Finding the biaxial strain in the (0001) plane that sets the minimum optical phonon frequency of Li3P (P6_3/mmc)

Target: a minimum optical phonon frequency of 124.90 cm⁻¹ for Li3P (P6_3/mmc), within 0.40 cm⁻¹. Setting: biaxial strain in the (0001) plane. Method: PBEsol in GPAW 26.7.0. Calculations are available only at 0, +1, +2 and +3 %.

We start at 0 %. This gives 127.38 cm⁻¹.

The search began at an end of the available settings. That result exceeds the target. The next candidate is +1 %, on the only side left. It yields 124.79 cm⁻¹.

This is within the tolerance of the target, so the search stops.

Interpolated, the setting for exactly 124.90 cm⁻¹ is about +0.96 %.